To find the biaxial strain in the (001) plane that gives Li3Sb (Fm-3m) a strain normal to the plane of 0.9 % (within 0.2 %), we ran a series of r2SCAN calculations in GPAW. Keep in mind that the calculations are available at -1.6, -0.8, +0.8 and +1.6 % and at no other settings.

The first run, at -1.6 %, gives 1.8 %. The current value is too high, and a crystal that is stretched in a plane usually gets thinner across it. This points to -0.8 % as the next setting. The run gives 0.9 %. That meets the target within the tolerance, which ends the search after two runs.